Question: which pressure gives Al3SbAsP (P3m1) a minimum direct gap of 1.469 eV, within 0.020 eV? It is answered by runs with HSE06@PBE in GPAW 26.7.0. All structures come from an earlier relaxation with PBE, a different method. At settings other than 0, 2, 4, 6 and 8 GPa, no runs are possible.

The first run, at 4 GPa, gives 1.409 eV. The result lies below the target. To find the direction, a second run is made at 2 GPa: 1.328 eV. Next comes 6 GPa, the available setting nearest to 5.5 GPa, where a straight line through the last two runs reaches the target. It gives 1.473 eV. The search therefore ends here, after three runs, with a result close enough to 1.469 eV.